The density of Ti2SeS (Pmm2) as a function of the biaxial strain in the (010) plane

For Ti2SeS (Pmm2), the aim is a density of 5.52 g/cm³, within 0.01 g/cm³, and the quantity to be varied is the biaxial strain in the (010) plane. The calculations were carried out at the LDA level in VASP. Calculations are, however, available only at 0, +1.2, +2.4 and +3.6 %, so the answer must be drawn from these settings alone.

At 0 %, the calculation yields 5.69 g/cm³. It is known that stretching a crystal usually lowers its density. As the result obtained so far is too high, the search moves accordingly to +2.4 %, where the value is 5.52 g/cm³. This agrees with the target of 5.52 g/cm³ to within the tolerance, and the search ends after two runs.